I have 13 crystals of space group Cm that contain oxygen to choose from and want one with a density of 9.77 g/cm³, within 0.20 g/cm³. The density is calculated with LDA in SIESTA 5.4.2, candidate by candidate.

The mean atomic mass of each candidate is already known and is listed below.

| candidate | mean atomic mass (u) |
|---|---|
| W3MoO12 | 52.47 |
| Mg3CuO4 | 25.06 |
| ZrTiO4 | 33.85 |
| Mg3SnO4 | 31.95 |
| ScGa3O6 | 35.01 |
| HfCu2SnO4 | 61.04 |
| Ta2NbWO6 | 73.46 |
| Ga2Cd3SnO8 | 51.67 |
| Mg3HgO4 | 42.19 |
| Hf2WMoO10 | 56.91 |
| Ir2WMoO10 | 58.87 |
| In4Si2GeSnO14 | 42.31 |
| TaNbO3 | 64.37 |

For crystals of space group Cm that contain oxygen, earlier results suggest that the density is mostly higher where the mean atomic mass is higher. I let this guide the search.

The first candidate is ScGa3O6. Its density comes out as 5.64 g/cm³. Since the value is too low, I choose a crystal with a higher mean atomic mass, namely HfCu2SnO4 at 61.04 u. Its result is 7.81 g/cm³. Too low, so the next candidate should have a higher mean atomic mass. I pick Ta2NbWO6, with 73.46 u, which gives 11.21 g/cm³. The linear estimate from the last two results is a mean atomic mass of about 68.20 u. Among the remaining crystals, TaNbO3 with 64.37 u is nearest, and its result is 9.69 g/cm³. So this is the crystal the search was after, and I stop here.